This entry records a search over strain along [100] under uniaxial stress for Zr2TiWSi4 (Pm). The target is a volume per atom of 15.809 Å³, within 0.008 Å³, and each run is an r2SCAN calculation in VASP. The available runs cover -2.4, -1.6, -0.8 and 0 % and nothing in between.

At 0 % the result is 15.925 Å³. At this point the value was too high, and it is known that stretching a crystal usually gives it more volume. Following that, I tried -1.6 %, which gave 15.811 Å³. This lies close enough to the target of 15.809 Å³, and I stopped after two runs.